At which biaxial strain in the (001) plane does the mean nearest-neighbour distance of Zn2TeS (P-4m2) reach 2.475 Å, within 0.001 Å? Stillinger-Weber calculations in LAMMPS 22 Jul 2025 answer this. Calculations are available only at 0, +1.2, +2.4 and +3.6 %.

Run one, at 0 %: 2.456 Å.
The value so far is too low. Since stretching a crystal usually moves its atoms apart, the next run uses +1.2 %, which gives 2.465 Å.
By a linear estimate the target lies at about +2.5 %. The run at +2.4 %, the nearest setting, gives 2.474 Å.
The value falls within the tolerance, and no further runs are needed.